We want to find the biaxial strain in the (001) plane at which Ti2Ag (I4/mmm) has a Fermi velocity of 3.906 ×10⁵ m/s, to within 0.040 ×10⁵ m/s, using PBEsol calculations in GPAW 26.7.0. Calculations are available only at the following settings: -1.5, 0, +1.5 and +3 %.

Starting at −1.5 %, the result is 3.152 ×10⁵ m/s. The opening run was placed at the edge of the range of settings. Its result fell short of the target, which leaves only the settings on one side to explore. Moving to 0 % gives 3.320 ×10⁵ m/s. That moved in the right direction without reaching the target. A run further on, at +1.5 %, gives 3.628 ×10⁵ m/s. A linear estimate from the last two points puts the target near +2.9 %, so we run at +3 %, the closest setting, and obtain 3.910 ×10⁵ m/s. Since this agrees with 3.906 ×10⁵ m/s within the tolerance, the search is complete after four runs.

To summarise the procedure, the runs are set out below in the order in which they were carried out.

| strain (%) | mean Fermi velocity (×10⁵ m/s) |
|---|---|
| −1.5 | 3.152 |
| 0 | 3.320 |
| 1.5 | 3.628 |
| 3 | 3.910 |